The aim is to identify which of 13 crystals that contain aluminium has a volume per atom of 13.7 Å³, within 0.8 Å³. The volume per atom is calculated for one candidate at a time with MACE-MPA-0 in MACE. For guidance, the mean atomic mass of every candidate, known in advance, is tabulated below.

| candidate | structure | mean atomic mass (u) |
|---|---|---|
| ScAlO3 | Pnma | 24.0 |
| ZnAl2O4 | R3m | 26.2 |
| Al3GaIn2Sb6 | Cm | 92.6 |
| Ti3AlCu4 | Im-3m | 53.1 |
| HfAlCoRh | P4mm | 91.8 |
| LiY2Al | Heusler | 52.9 |
| CaHfAl2O6 | Imm2 | 36.9 |
| LiAlO2 | P6_3/mmc | 16.5 |
| Al3In3Sb4P2 | P3m1 | 81.2 |
| TaAlO4 | P-4m2 | 45.3 |
| ScAlCu2O4 | C2/m | 32.9 |
| SrAlSn | P6_3/mmc | 77.8 |
| InAlN2 | Cm | 42.5 |

Earlier results for crystals that contain aluminium show that those with a higher mean atomic mass mostly have a larger volume per atom. This is used to guide the choice of candidates.

A first calculation for Al3In3Sb4P2 gave a volume per atom of 29.5 Å³.

Since the value was above the target, ScAlCu2O4 was tried next, with a lower mean atomic mass of 32.9 u. The result was 11.7 Å³.

Joining the last two results by a straight line, the target corresponds to a mean atomic mass of approximately 38.3 u. The calculation for CaHfAl2O6, the nearest remaining candidate at 36.9 u, gave 10.2 Å³.

Contrary to expectation, CaHfAl2O6 gave a result further from the target, so the mean atomic mass cannot serve as the sole guide. Further candidates are considered. As the last result is too low, TaAlO4, with a higher mean atomic mass (45.3 u), was calculated next and gave 10.2 Å³.

To bring the value up, the next pick had a higher mean atomic mass. It was Ti3AlCu4, whose mean atomic mass was 53.1 u, and the result was 14.2 Å³.

This is within the tolerance of the target, so this crystal is the one sought, and the search was ended after five runs.